### CsLaNb2O7 (P4/mmm) and strain along [100] under uniaxial stress: a step-by-step search for a wanted volume per atom

Here we search for the strain along [100] under uniaxial stress that brings the volume per atom of CsLaNb2O7 (P4/mmm) to 15.804 Å³, to within 0.010 Å³. Each trial is a calculation with PET-MAD-S 1.6 in UPET 0.3.1. Only -2, -1, 0, +1 and +2 % are available as settings for the runs, and any answer must be chosen from among them.

Our first calculation, at +1 %, yields 15.727 Å³.

Since the result so far is too low and since stretching a crystal usually gives it more volume, the sensible next step is +2 %. Running it gives 15.804 Å³. This is close enough to 15.804 Å³ to count as a match, so no further runs are needed. In total we made two runs.